# Finding the share of P replaced by As at which AlP (zinc blende) reaches a target volume per atom

Target: a volume per atom of 22.9 Å³ ± 0.1 Å³ for AlP (zinc blende). Runs with r2SCAN in VASP 6.6.1 vary the share of P replaced by As until the target is met. Runs are possible only at 0, 25, 50, 75 and 100 %.

We start at 0 % and get 20.5 Å³.
The first run sits at an end of the available range, and its value is too low. This leaves settings on one side only. The next run uses 50 % and gives 21.6 Å³.
The result moves closer but still misses the target. A run further on, at 100 %, gives 22.9 Å³.
The result is close enough to the target of 22.9 Å³. The search stops here.